The aim here is to find the biaxial strain in the (0001) plane at which BN (P-6m2) has a minimum direct gap of 4.13 eV, within 0.01 eV. The calculations use GFN1-xTB in tblite. The available runs cover -3, -2, -1 and 0 %, and nothing in between or beyond.

A first calculation at 0 % comes out at 3.97 eV.

At the end of the range, the first run gave a value that is too low. That leaves settings on one side only. Next is -1 %, which gives 4.05 eV.

Drawing a straight line through the last two results puts the target near -2.0 %. The nearest setting we can use is -2 %, with a result of 4.13 eV.

That is within the tolerance, so the search stops here.